## Search over thickness of a film with (11-20) faces for a chosen surface energy of InCuAg2 (P3m1)

The surface energy of InCuAg2 (P3m1) was to be brought to 0.792 J/m², within 0.010 J/m², by choosing the thickness of a film with (11-20) faces. Each run used PET-OMAD-S in UPET 0.3.1. Runs were possible only at 4.5, 6, 7.4 and 8.9 Å.

At 7.4 Å, the first run gave 0.713 J/m². Since the result was too low and the direction was not yet known, a run at 8.9 Å was added. It returned 0.693 J/m². The value went the wrong way. The run at 4.5 Å, on the other side, gave 0.917 J/m². Since the results at 4.5 Å and 7.4 Å bracketed the target, 6 Å was tried next and gave 0.791 J/m². The tolerance was met at this point, and the search for 0.792 J/m² was complete.

The runs were carried out in the following order.

```
thickness (Å),surface energy (J/m²)
7.4,0.713
8.9,0.693
4.5,0.917
6,0.791
```